Which of 10 crystals that contain tin has a band gap of 0.511 eV, within 0.070 eV? To answer this, PBE calculations in Quantum ESPRESSO 7.5 were run for one candidate at a time. For reference, the candidates' mean nearest-neighbour distances from earlier calculations were as follows.

```
candidate             mean nearest-neighbour distance (Å)
Li5Sn2 (R-3m)                                       2.783
IrSn2 (fluorite)                                    2.787
Mg2Sn (antifluorite)                                2.948
Ca2SnPCl3 (P4/mmm)                                  2.863
Sn3Te2 (P2_1/m)                                     3.094
SrTi2SnO6 (Amm2)                                    1.976
AuSn2AsO6 (Pmm2)                                    2.055
SrSn2PbO6 (Amm2)                                    2.176
Sr2HfSnO6 (Fm-3m)                                   2.233
V2Co2SiSn (P-4m2)                                   2.412
```

For crystals that contain tin, earlier results indicated that the band gap was mostly smaller when the mean nearest-neighbour distance was larger. Candidates were picked on that basis. The search began with Ca2SnPCl3, which gave 0.000 eV. Too low. A smaller mean nearest-neighbour distance was sought, and Li5Sn2, at 2.783 Å, gave 0.000 eV. The result lay below the target. The next candidate, V2Co2SiSn, had a smaller mean nearest-neighbour distance (2.412 Å) and gave 0.520 eV. This was the crystal sought, and the search for 0.511 eV ended after three runs.